We look for the biaxial strain in the (0001) plane that brings the mean nearest-neighbour distance of CaAl2Si2 (P-3m1) to 2.655 Å, with a tolerance of 0.003 Å. Each run uses PBE in VASP 6.6.1. For this task, you pick your runs from 0, +1, +2 and +3 % and from nothing else.

The search begins at 0 %, which gives 2.620 Å. So far the result is too low. We know that stretching a crystal usually moves its atoms apart. This tells us which side to search, and the next run uses +2 %, which gives 2.654 Å. This lies within the tolerance, so the search stops.